At which strain along [001] under uniaxial stress does the mean nearest-neighbour distance of ZrTi3O8 (P2) reach 1.8951 Å, within 0.0004 Å? Calculations with MACE-MPA-0 in MACE answer this. We are restricted to runs at -1.6, -0.8, 0, +0.8 and +1.6 %.

The search begins with a run at 0 %, which gives 1.8994 Å. It is known that stretching a crystal usually moves its atoms apart. Since the value so far is too high, this points the search toward -0.8 %, and that setting gives 1.8974 Å. The linear estimate from the last two runs is about -1.72 %. The closest setting we can use is -1.6 %, and there the result is 1.8953 Å. That result is close enough to 1.8951 Å, and the search stops after three runs.